Task: determine the pressure for which the lattice parameter c of Co11Rh (Pmm2) equals 4.192 Å to within 0.005 Å, using PBEsol calculations in VASP. Restrict the search to 0, 5, 10, 15 and 20 GPa, since these are the only settings at which runs can be carried out.

Starting at 0 GPa, the calculation gives 4.289 Å.

At present the value is too high. It is known that pressure usually shortens the lattice parameters, so the search moves to 5 GPa. This gives 4.262 Å.

Linearly, the target would lie at about 18.0 GPa. The closest setting available is 20 GPa. It gives 4.194 Å.

Result: 20 GPa gives 4.194 Å, which meets the target. Three runs were needed in all.

All the runs mentioned so far are given in the table below, in the order of calculation.

```
pressure (GPa)  c (Å)
0               4.289
5               4.262
20              4.194
```